For NbPb2BiO6 (Pmm2), which pressure gives a mean nearest-neighbour distance of 2.0909 Å, within 0.0009 Å? Each run is a rev-vdW-DF2 calculation in VASP. The calculations can be done at 0, 2, 4 and 6 GPa and at no other setting.

Start at 6 GPa. Result: 2.0737 Å. Because pressure usually brings the atoms closer together and the current value is too low, the next setting to try is 2 GPa. This yields 2.0844 Å. By a linear estimate the target lies near -0.4 GPa. The nearest setting available is 0 GPa. Result: 2.0909 Å. This lies within the tolerance. The search ends.